The objective is a mean nearest-neighbour distance of 1.7110 Å for LaBN2 (P-1), to within 0.0009 Å, by adjusting the biaxial strain in the (010) plane. Each run is a PBEsol calculation in VASP. Only the following settings can be evaluated: -3, -1.5, 0, +1.5 and +3 %.

An initial run is made at 0 % and gives 1.7062 Å.

With the result too low, the next setting is chosen on the side indicated by physics: stretching a crystal usually moves its atoms apart. The run at +3 % returns 1.7158 Å.

The linear estimate based on the last two runs is approximately +1.5 %. The closest setting that can be used is +1.5 %, and it yields 1.7108 Å.

This meets the tolerance, and the search is complete after three runs.

All runs discussed in the preceding text are summarized in the table below, in order of execution.

\begin{tabular}{lr}
\hline
strain (\%) & mean nearest-neighbour distance (Å) \\
\hline
0 & 1.7062 \\
3 & 1.7158 \\
1.5 & 1.7108 \\
\hline
\end{tabular}